The target is a minimum direct gap of 1.78 eV for Al2GaIn3N6 (Cm), with a tolerance of 0.01 eV. The setting to be varied is the strain along [100] under uniaxial stress. All runs use HSE06@PBE in GPAW. The geometries were not relaxed with the same method. They had been relaxed with PBEsol in advance. Runs are possible at -3, -2, -1 and 0 %, and at no other setting.

The first setting is 0 %. It gives 1.85 eV.
The value from the first run is too high. That run used the outermost setting, so nothing lies further in that direction. We therefore turn to -2 %, and obtain 1.78 eV.
The result is close enough to 1.78 eV. The search is complete after two runs.